We now ask at which biaxial strain in the (001) plane the mean nearest-neighbour distance of B3Sb2As (Imm2) reaches 2.151 Å, to within 0.001 Å, and we answer this with calculations using PBEsol in Quantum ESPRESSO. We should keep in mind that runs are possible only at -1.5, -0.75, 0, +0.75 and +1.5 %.

The search opens with a run at 0 %, which gives 2.136 Å.
So far the result is too low. Physics tells us that stretching a crystal usually moves its atoms apart, and following that hint we move to +0.75 %, where the value comes out at 2.144 Å.
By a linear estimate from the last two runs, the target should lie at about +1.41 %. The run at +1.5 %, the nearest setting available, gives 2.151 Å.
The result therefore lies close enough to the target of 2.151 Å, and we stop after three runs.